## Finding a crystal with a set mean nearest-neighbour distance among crystals of space group I4/mmm

Among 16 crystals of space group I4/mmm, one with a mean nearest-neighbour distance of 2.145 Å is sought. The tolerance is 0.030 Å. Candidates are calculated one after another with SCAN in VASP 6.6.1.

The table below lists the known mean atomic mass of each candidate.

<table>
<tr><th>candidate</th><th>mean atomic mass (u)</th></tr>
<tr><td>Sn4PbS5</td><td>84.23</td></tr>
<tr><td>Ba2SnO4</td><td>65.34</td></tr>
<tr><td>SnPb2SeS2</td><td>112.70</td></tr>
<tr><td>Ba4Sb2O</td><td>115.55</td></tr>
<tr><td>CaC2</td><td>21.37</td></tr>
<tr><td>La2PtO4</td><td>76.70</td></tr>
<tr><td>KFe2As2</td><td>60.13</td></tr>
<tr><td>Al4Cu</td><td>34.29</td></tr>
<tr><td>Sb2SeO2</td><td>70.90</td></tr>
<tr><td>TlCu2Te2</td><td>117.33</td></tr>
<tr><td>Sr2HfO4</td><td>59.68</td></tr>
<tr><td>WSi2</td><td>80.00</td></tr>
<tr><td>YIr2Si2</td><td>105.90</td></tr>
<tr><td>Sn4PbTe5</td><td>132.00</td></tr>
<tr><td>Ba2ZrO4</td><td>61.41</td></tr>
<tr><td>Sn4PbSe5</td><td>107.69</td></tr>
</table>

Within crystals of space group I4/mmm, the mean nearest-neighbour distance is mostly larger where the mean atomic mass is higher. This rule from earlier results directs the search. The first run is for Ba2SnO4. It gives 2.232 Å. This is above the target. The next crystal is Sr2HfO4, whose mean atomic mass of 59.68 u is lower. It gives 2.155 Å. The target of 2.145 Å is reached within the tolerance. This crystal is the answer, found after two runs.